Calculations with PBEsol, performed in GPAW 26.7.0, are used to find the biaxial strain in the (001) plane at which InAuS3 (Cc) has an in-plane stress of -0.8 GPa, allowing a deviation of 0.1 GPa. Calculations are available only at the settings -1.5, -0.75, +0.75 and +1.5 %.

At +1.5 %, the first calculation yields 0.7 GPa.

At this stage the value was too high. It is known that more stretching needs more tensile stress. The search therefore turned to +0.75 %, and the result was 0.3 GPa.

A straight line fitted to the previous two runs crosses the target at about -1.31 %. The next calculation uses the closest available setting, -1.5 %, and yields -0.8 GPa.

Since this value is within the tolerance of the target value, no further runs are needed.